Calculations with PBE in VASP are used to find the thickness of a film with (100) faces at which the minimum direct gap of NbVO5 (Pmn2_1) comes to 2.201 eV, within 0.030 eV. For this question the available settings are 3.7, 5.6, 7.4 and 9.3 Å. No other values can be computed.

The search starts at 9.3 Å, with a result of 1.768 eV. The search began at the edge of the available settings, where the result came out too low. This leaves one direction open, and the run with 7.4 Å gives 2.096 eV. The value moved toward the target without reaching it. Going further, to 3.7 Å, gives 2.405 eV. Since the results at 3.7 Å and 7.4 Å are on opposite sides of the target, a run at 5.6 Å, which lies in between, follows. It gives 2.217 eV. The target, 2.201 eV, is reached within the tolerance, so the search ends.